We search 17 crystals that contain lanthanum for a formation energy of -0.7598 eV/atom, within 0.1000 eV/atom. Each candidate is calculated in turn with LDA in the unnamed code.

For all candidates, the mean atomic mass is known in advance. It is given below.

```
candidate	structure	mean atomic mass (u)
LaYAl2O6	P4/mmm	37.8
LiLaSO	P4/nmm	48.5
La2Co3AuSi4	P-4m2	76.4
LaNbSi2O8	I-4m2	34.7
La3Sn7	Cmmm	124.8
La2TiMnO6	Fm-3m	47.7
LaScNb2O8	C2	41.5
NaLaZr2O6	Cm	44.0
LaLuAl2O6	I-42m	46.4
LaAlSnPbO6	F-43m	58.8
La3LuO6	Cm	68.8
LaBiSe2O	P4/nmm	104.4
La2GaNi8Cu	P-6m2	73.4
LaScTa2O8	C2	56.1
La2TiVO6	Fm-3m	47.3
LaYI2O2	Imma	85.6
LaY4N5	R-3m	56.5
```

The choice follows a trend seen in earlier results for crystals that contain lanthanum. Those with a higher mean atomic mass mostly have a higher formation energy.

1. For LaScTa2O8, the first candidate, the formation energy is -3.4895 eV/atom.
2. This lies below the target. We therefore try La3Sn7, whose mean atomic mass is higher, at 124.8 u. Its result is -0.7124 eV/atom.

The crystal matches the target within the tolerance. The search ends.